## Which of the crystals of two elements has the wanted shear modulus

Among 15 crystals of two elements, which has a shear modulus of 128 GPa? We accept a deviation of 5 GPa. The shear modulus comes from PBEsol calculations in VASP, one candidate at a time.

The volume per atom of every candidate is known from earlier calculations. The table lists them.

| candidate | structure | volume per atom (Å³) |
|---|---|---|
| CdAu3 | Cu3Au type | 17.535 |
| NaAg2 | cubic Laves | 20.136 |
| CoGe | P2_13 | 11.917 |
| GeO2 | Pa-3 | 8.720 |
| Ti2In | P6_3/mmc | 17.878 |
| NbPt | R-3m | 16.012 |
| LaSi2 | I4_1/amd | 21.027 |
| FePd | WC type | 13.212 |
| RbO2 | I4/mmm | 18.817 |
| RbCl | CsCl type | 29.382 |
| HfIr | P4/mmm | 16.889 |
| AgPb | P4/nmm | 23.182 |
| CsCl | CsCl type | 33.737 |
| KCl | CsCl type | 26.152 |
| HfPt2 | I4/mmm | 16.777 |

Earlier results for crystals of two elements link the two properties: a larger volume per atom usually means a lower shear modulus. We use this to choose.

The first calculation, for RbCl, gives a shear modulus of 12 GPa. The value is too low. Next comes FePd, whose volume per atom is smaller, at 13.212 Å³. It gives 74 GPa. Since the value is too low, the next candidate has a smaller volume per atom. That is GeO2, with 8.720 Å³. Its result is 154 GPa. Assuming a straight line through the last two results, the target lies at a volume per atom of about 10.180 Å³. We pick CoGe, whose volume per atom of 11.917 Å³ is closest, and get 88 GPa. This search found nothing. The target was 128 GPa. Read with the search rule, the results so far put the volume per atom of the wanted crystal between 8.720 Å³ and 11.917 Å³. No remaining candidate has a volume per atom in that range. The nearest result was 154 GPa, for GeO2.